# A target mean nearest-neighbour distance among crystals of space group Immm

This section searches 12 crystals of space group Immm for a mean nearest-neighbour distance of 2.3601 Å within 0.0200 Å. Each candidate is calculated in turn with MACE-MPA-0 in MACE 0.3.16. We start from the known mean atomic mass of the candidates, listed below.

| candidate | mean atomic mass (u) |
|---|---|
| Mg4CoO5 | 24 |
| TiTaGe2 | 94 |
| BaMg2O3 | 39 |
| Rb2NiTe2 | 97 |
| V3B4 | 28 |
| Zr4HfN5 | 61 |
| AlCo2Ir | 84 |
| AlCo3 | 51 |
| VGe3S8 | 44 |
| CoNi5Pt2 | 93 |
| NaLi5MnCl8 | 26 |
| Zr2HfN3 | 67 |

For crystals of space group Immm, earlier results link a higher mean atomic mass to a mostly larger mean nearest-neighbour distance, and the search relies on this link.

We calculate Rb2NiTe2 first and obtain 3.0379 Å. The result is too high. A lower mean atomic mass points to V3B4, with 28 u, and the calculation gives 1.9612 Å. The last two results, joined by a straight line, point to a mean atomic mass of about 54 u. Among the candidates left, AlCo3 with 51 u is nearest, and its result is 2.4454 Å. A straight line through the last two results puts the target at a mean atomic mass of about 47 u. Of the remaining candidates, VGe3S8 comes closest, with 44 u, and gives 2.3479 Å. With this value within the tolerance, the search has found its crystal after four runs.